Which of the crystals of four elements has the wanted longitudinal speed of sound

Goal: find, among 9 crystals of four elements, a crystal whose longitudinal speed of sound is 3.11 km/s within 0.08 km/s. Calculations use Stillinger-Weber in LAMMPS, one candidate at a time.

The mean atomic mass of each candidate is already known and is listed below.

```
candidate	mean atomic mass (u)
Zn5Hg2TeS6 (R3m)	75
Zn2CdHg3Te6 (Cm)	134
ZnCd4Te3Se2 (R3m)	106
Zn3CdSeS3 (P3m1)	60
CdHg3TeS3 (P3m1)	117
ZnHgTeSe (Pmm2)	118
ZnHgTeS (P-4m2)	106
Zn2CdTeSe2 (P3m1)	88
Hg6TeSe3S2 (Pm)	136
```

Among crystals of four elements, a higher mean atomic mass has mostly gone with a lower longitudinal speed of sound in earlier results, so the choice is made with that in mind.

1. Starting with CdHg3TeS3, the result is 3.48 km/s.
2. Above target, so the next pick is Zn2CdHg3Te6, whose mean atomic mass, 134 u, is higher. Result: 3.14 km/s.

After two runs, Zn2CdHg3Te6 hits the target of 3.11 km/s with 3.14 km/s.